The aim is to find the biaxial strain in its plane at which MoTe2 (single layer) has a work function of 4.81 eV, within 0.01 eV. Method: r2SCAN in the unnamed plane-wave code. The search is limited to 0, +1.5, +3 and +6 %, as runs at other settings are not possible.

Starting at 0 % gives 4.69 eV. Starting at the extreme setting left a value that is too low. Every remaining setting lies on one side. The next run uses +1.5 % and gives 4.81 eV. This is within the tolerance of the target, so the search ends.